This section determines the pressure for which Ge2Sn2Se3S (Pm) attains a minimum direct gap of 0.504 eV, to within 0.020 eV, using rev-vdW-DF2 calculations in VASP. Runs can be carried out only at 0, 1.5, 3 and 4.5 GPa, so the answer has to be found among these settings.

At 0 GPa, the first run gives a value of 0.757 eV.

With the first run at an extreme setting and its value too high, all remaining choices lay on one side. Of these, 1.5 GPa was taken next. Its result was 0.624 eV.

A straight line through the last two results reaches the target at about 2.9 GPa. The nearest available setting is 3 GPa, which gives 0.511 eV.

With this result the target of 0.504 eV is met within the tolerance, and the search ends.